This search goes through 11 crystals of space group R-3 looking for a density of 2.3 g/cm³ (tolerance 0.1 g/cm³). Each candidate is calculated on its own, using PBEsol in VASP.

Here is the mean atomic mass for every candidate, known before the search:

```
candidate  mean atomic mass (u)
CaSiI6                   103.70
AlBH6                      5.48
Ge                        72.63
GeSnH6                    24.67
Se                        78.97
RbZnBr3                   78.11
S                         32.06
TiZnO3                    32.25
BaTeH6                    33.87
ScGaCl6                   40.92
Si                        28.09
```

Earlier work on crystals of space group R-3 suggests a rule of thumb: where the mean atomic mass is higher, the density is mostly higher too. We follow it here.

1. CaSiI6 goes first and gives 4.8 g/cm³.
2. Since the value exceeds the target, the next candidate is ScGaCl6, whose mean atomic mass is lower at 40.92 u. Its result is 2.3 g/cm³.

This is the crystal we were looking for, found after two runs.